Finding the biaxial strain in the (100) plane that gives Lu4NbAlO10 (Cc) a target minimum direct gap

For Lu4NbAlO10 (Cc), we look for the biaxial strain in the (100) plane at which the minimum direct gap comes to 3.51 eV within 0.01 eV. All runs use PBE and are done in the unnamed plane-wave code. Runs can be done at -3.6, -2.4, -1.2 and 0 %, but not at any setting in between or beyond.

The first run, at 0 %, gives 3.56 eV. Starting at one end of the range gave a value above what we want. From here the search can only go one way, so we try -2.4 %. The result is 3.47 eV. A straight line through the last two runs reaches the target at about -1.3 %. The nearest available setting is -1.2 %, which gives 3.51 eV. That meets the target of 3.51 eV. The search is complete after three runs.

Here is the full list of runs, kept in the order in which we made them.

```
strain (%)  minimum direct gap (eV)
0                              3.56
-2.4                           3.47
-1.2                           3.51
```